Goal: among 10 films with (010) faces, one with an electron affinity of 2.389 eV, within 0.070 eV. I run optB86b-vdW in VASP on the candidates one after the other. Before these runs, the structures were relaxed with PBEsol.

Listing the band gap of each candidate, taken from calculations done before:

\begin{tabular}{lrrr}
\hline
candidate & crystal structure & film & band gap (eV) \\
\hline
Ge2TeS(010) & Cm & 11.9 Å & 0.71 \\
SiGe3(010) & Imm2 & 6.5 Å, H-capped & 0.81 \\
Mg2SnS3(010) & Immm & 11.0 Å & 1.78 \\
GeSnTe2(010) & Cm & 8.6 Å & 0.45 \\
MgZnO2(010) & Pmc2\_1 & 16.8 Å & 1.69 \\
CsHClF(010) & Ima2 & 10.3 Å & 4.83 \\
Ga3InN4(010) & Cm & 4.9 Å & 0.84 \\
Mg2SeS(010) & Pmmn & 5.3 Å & 2.43 \\
BaCSNCl(010) & P2\_1/m & 4.6 Å & 4.13 \\
Ga2Se3(010) & Cc & 17.5 Å & 1.24 \\
\hline
\end{tabular}

From what I have seen before for films with (010) faces, the electron affinity tends to fall as the band gap rises. I pick candidates on that basis. I started with CsHClF(010) and got 1.898 eV. The result is below the target, so I picked BaCSNCl(010), with a smaller band gap of 4.13 eV. Result: 2.431 eV. Close enough to 2.389 eV. This is the one.